Problem: find one of 14 crystals that contain phosphorus with a band gap of 0.640 eV, allowing 0.050 eV. Calculations use LDA in GPAW, one candidate at a time.

The candidates and their known mean atomic masses:

| candidate | structure | mean atomic mass (u) |
|---|---|---|
| InP | wurtzite | 72.9 |
| In4SbAsP2 | P-42m | 89.7 |
| In4SbAs2P | Pmm2 | 95.2 |
| Al2GaPN2 | P3m1 | 30.4 |
| LaZn3As2P | P-6m2 | 73.7 |
| SrZn2P2 | P-3m1 | 56.1 |
| MgCdSi2P4 | I-4 | 39.6 |
| NaLi2P | Heusler | 17.0 |
| Ga3SbAsP | Imm2 | 72.8 |
| Mg2PI | R-3m | 51.6 |
| K3Cu3P2 | R-3m | 46.2 |
| AlInP2 | P-4m2 | 50.9 |
| PdPTe | Cm | 88.3 |
| IrPS | Pmn2_1 | 85.1 |

The choice is guided by a trend seen in earlier results for crystals that contain phosphorus: a higher mean atomic mass mostly comes with a smaller band gap.

The first candidate is LaZn3As2P. Its band gap comes out as 0.000 eV. This is too low, so a crystal with a lower mean atomic mass is tried next: K3Cu3P2, whose mean atomic mass is 46.2 u. It gives 1.143 eV. A linear estimate based on the last two runs points to a mean atomic mass of about 58.3 u. SrZn2P2, at 56.1 u, is the nearest remaining choice and gives 0.635 eV. Since this agrees with the target 0.640 eV, the crystal sought has been found.